A screen of crystals that contain sodium by refractive index

The target is a refractive index of 2.74, within 0.03. There are 8 crystals that contain sodium to choose from. Candidates are calculated one by one, using PBE in VASP 6.6.1. For each candidate, the band gap has already been calculated. The values are collected below.

```
candidate	structure	band gap (eV)
NaYO2	R-3m	4.266
NaTaO3	Pnma	2.619
K4NaCl5	I4/m	4.957
NaH	rock salt	3.764
KNa3Te2	P-4m2	1.978
NaLaTi4Pb2O12	P-42m	1.754
NaLaSO	P4/nmm	3.144
NaMgF3	cubic perovskite	5.939
```

Among crystals that contain sodium, a larger band gap mostly goes with a lower refractive index. Earlier results show this. We use it to pick the next candidate. First comes NaH. Its result is 1.77. This lies below the target. A smaller band gap should help. NaLaTi4Pb2O12 is taken next, with a band gap of 1.754 eV. The result is 2.74. The value lies within the tolerance. The crystal we wanted has been found.